The question addressed was which of 9 crystals that contain terbium attains a volume per atom of 16.78 Å³, within 0.50 Å³. The volume per atom was calculated successively for single candidates, using PBE with VASP. For all candidates, the mean atomic mass was known beforehand. The values are given below.

```
candidate	structure	mean atomic mass (u)
Tb5CoBi3	P6_3/mcm	165
Tb3Fe2Cu2Pb4	C2/m	140
Tb5Co2Pb	I4/mcm	140
Tb3GaCo3	Cmcm	103
Tb3MnNiB6	P6_3/m	60
TbMn6Ge2Sn4	P6/mmm	85
Tb2Mn14Ga3C2	P-1	63
TbFe4B4	P4_2/n	47
TbCoSi	Pnma	82
```

For crystals that contain terbium, it was found earlier that the volume per atom is mostly larger where the mean atomic mass is higher. This trend is used in selecting candidates.

For Tb3MnNiB6, calculated first, the result was 14.21 Å³. A result below the target was obtained, so TbCoSi was selected, having a higher mean atomic mass of 82 u. The calculation gave 16.69 Å³. This crystal is therefore the one that was sought, and the search is ended.